Using GPAW 26.7.0 with HSE06@PBE, we locate the thickness of a film with (001) faces at which BaSe (rock salt) reaches an electron affinity of 1.80 eV to within 0.02 eV. The geometries stem from an earlier relaxation at the PBEsol level. The available settings are limited to 6.6, 9.8, 13.1 and 16.4 Å.

The search begins at 13.1 Å, which gives 2.11 eV. This is too high, and a single run does not show which way to go, so we add a run at 6.6 Å. It gives 1.81 eV. This lies within the tolerance of the target, and the search ends here.